The question addressed here is which of 11 crystals of two elements has a minimum direct gap of 1.082 eV, within 0.100 eV. The minimum direct gap is calculated with WC in PySCF 2.15.1, one candidate at a time. Prior to these calculations, all structures were relaxed with PBEsol.

The following table gives the mean atomic mass of every candidate, which is known in advance.

| candidate | structure | mean atomic mass (u) |
|---|---|---|
| GeO2 | P2_13 | 34.88 |
| Si3Ge | P-4m2 | 39.22 |
| SiGe | zinc blende | 50.36 |
| SnO2 | P2_13 | 50.24 |
| SiC | P3m1 | 20.05 |
| SiO2 | P4_2/mnm | 20.03 |
| ZnS | wurtzite | 48.72 |
| K2S | antifluorite | 36.75 |
| SiGe3 | P6_3mc | 61.49 |
| Cu2O | Pn-3m | 47.70 |
| GeO2 | P4_2/mnm | 34.88 |

In earlier results for crystals of two elements, the mean atomic mass and the minimum direct gap mostly move in opposite directions: a higher mean atomic mass goes with a smaller minimum direct gap. This is used to select candidates.

1. The search begins with K2S, which gives 2.766 eV.
2. With the value too high, SiGe3 is chosen next for its higher mean atomic mass of 61.49 u. Its result is 0.176 eV.
3. A straight line through the last two results puts the target at a mean atomic mass of about 52.84 u. Of the remaining candidates, SiGe comes nearest (50.36 u), and it gives 1.874 eV.

The search ends here without a match. Taken together with the guiding rule, the results so far place the mean atomic mass of the wanted crystal between 50.36 u and 61.49 u, yet none of the untried candidates falls in this interval. The closest result, obtained after three runs, was that of SiGe, at 1.874 eV.